Goal: find, among 11 crystals that contain copper, a crystal whose longitudinal speed of sound is 3.9 km/s give or take 0.1 km/s. Method: r2SCAN, code: GPAW, one crystal per run. We have the mean atomic mass for all candidates in hand. Here it is.

| candidate | mean atomic mass (u) |
|---|---|
| ScCu (CsCl type) | 54 |
| InCd2CuS4 (I-42m) | 66 |
| Cu2S (Pn-3m) | 53 |
| Cu2HgBr4 (I-42m) | 92 |
| Mg2AlCuSe4 (I-42m) | 57 |
| GaCuHg2Te4 (I-4) | 131 |
| Al2Cu (I4/mcm) | 39 |
| ZrAlCu2 (Heusler) | 61 |
| Mg2InCuS4 (I-42m) | 44 |
| CuSe (zinc blende) | 71 |
| Al3CuAs2Se2 (P-4m2) | 57 |

For crystals that contain copper, earlier results show a longitudinal speed of sound that is mostly lower where the mean atomic mass is higher. We let this guide which candidate to try. For Mg2InCuS4, the first candidate, the longitudinal speed of sound is 5.4 km/s. Above target, so we go to CuSe, whose mean atomic mass is higher at 71 u. Result: 4.0 km/s. This is within the tolerance, so the search ends with this crystal after two runs.